To find the biaxial strain in the (0001) plane that gives MnGeO3 (R-3) a mean nearest-neighbour distance of 1.9578 Å (within 0.0010 Å), we ran a series of PET-OMat-S calculations in UPET. Only the settings 0, +0.8, +1.6 and +2.4 % can be used here, so any value in between has to be judged from these runs.

A first calculation at 0 % returns 1.9492 Å. The current value is too low, and stretching a crystal usually moves its atoms apart. This points to +1.6 % as the next setting. The run gives 1.9659 Å. A straight line through the last two runs reaches the target at about +0.82 %. The nearest available setting is +0.8 %, which gives 1.9574 Å. That meets the target within the tolerance, which ends the search after three runs.